For CuBr (zinc blende), the biaxial strain in the (111) plane is varied until the mean nearest-neighbour distance equals 2.4970 Å within 0.0020 Å. All runs use PBE in VASP. No settings other than -1, 0, +1 and +2 % are available for runs.

The search begins at 0 %, which gives 2.4795 Å.

So far the result is too low. It is known that stretching a crystal usually moves its atoms apart. The next setting was therefore +2 %, which gave 2.4970 Å.

With this, the target of 2.4970 Å is matched within the tolerance. The search ends here.